Calculations with PET-OMat-S+D3(BJ) in UPET 0.3.1 are used to find out at which biaxial strain in the (0001) plane the volume per atom of GaSe (R3m) equals 25.55 Å³, to within 0.10 Å³. Calculations are possible at -3, -1.5, 0, +1.5 and +3 %. Settings in between these values are not covered.

The starting point is 0 %, and the result there is 24.49 Å³. The next setting follows from the fact that stretching a crystal usually gives it more volume. Since the value so far is too low, the run is made at +1.5 %, and the result is 25.01 Å³. A linear estimate from the last two results places the target near +3.1 %. The next run is therefore at +3 %, the closest setting available, and it gives 25.51 Å³. This result is within the tolerance, so the search ends here.